The volume per atom of InAg3Au (R3m) depends on the biaxial strain in the (0001) plane, and the task is to find the setting at which it equals 18.413 Å³ within 0.020 Å³. All calculations use r2SCAN in VASP. Runs can be carried out only at -1.5, -0.75, 0, +0.75 and +1.5 %, so the answer has to be found among these settings.

The first calculation, at 0 %, gives 18.622 Å³. Stretching a crystal usually gives it more volume, as is known from physics. With the current value too high, this fixes the side on which the next setting lies, and −0.75 % was therefore run. Its result was 18.503 Å³. By a linear estimate from the two most recent runs, the target lies at about −1.32 %. The calculation at the nearest available setting, −1.5 %, gives 18.404 Å³. This is close enough to the target to end the search, which took three runs in total.